# Matching a prescribed defect formation energy within a set of gallium vacancies

Aim: a crystal among 9 gallium vacancies with a defect formation energy of 6.711 eV, within 0.300 eV. Method: MACE-MPA-0 in MACE 0.3.16, one candidate at a time. From earlier calculations I already have the outward shift of the neighbours for every candidate:

```
candidate   crystal structure                                      defect  mean outward shift of neighbours (Å)
AlGaO3                    R3c                Ga vacancy, cell of 39 atoms                                  0.14
GaAlN2                 Pmc2_1                Ga vacancy, cell of 31 atoms                                  0.22
AlGaAg2S4                 I-4                Ga vacancy, cell of 31 atoms                                  0.03
Be4GaRe                 F-43m                Ga vacancy, cell of 23 atoms                                 −0.01
Ga6Sb3AsP2                 Pm  Ga vacancy (site 1 of 6), cell of 23 atoms                                 −0.27
AlGa5P6                    Pm  Ga vacancy (site 4 of 5), cell of 23 atoms                                 −0.16
CaGa4O7                  C2/c  Ga vacancy (site 1 of 2), cell of 23 atoms                                  0.15
Ga3In2As4P                R3m  Ga vacancy (site 1 of 3), cell of 29 atoms                                 −0.20
YSc2GaN4                 Pmmm                Ga vacancy, cell of 31 atoms                                  0.15
```

Among gallium vacancies, a larger outward shift of the neighbours has mostly gone with a higher defect formation energy in earlier results. I let this guide my choice.

I begin with the Ga vacancy in Ga6Sb3AsP2 and obtain a defect formation energy of 1.282 eV. Too low. The next candidate has a larger outward shift of the neighbours: the Ga vacancy in AlGaAg2S4 (0.03 Å). The result is 4.324 eV. The value is below the target. I move to the Ga vacancy in YSc2GaN4, whose outward shift of the neighbours is larger (0.15 Å), and obtain 4.225 eV. The result for the Ga vacancy in YSc2GaN4 moved away from the target, against the rule of thumb. The outward shift of the neighbours is clearly not all that counts. I continue the search. With the result below the target, I go to a larger outward shift of the neighbours and calculate the Ga vacancy in GaAlN2 (0.22 Å). It gives 6.887 eV. The result is close enough to 6.711 eV, so this crystal is my answer.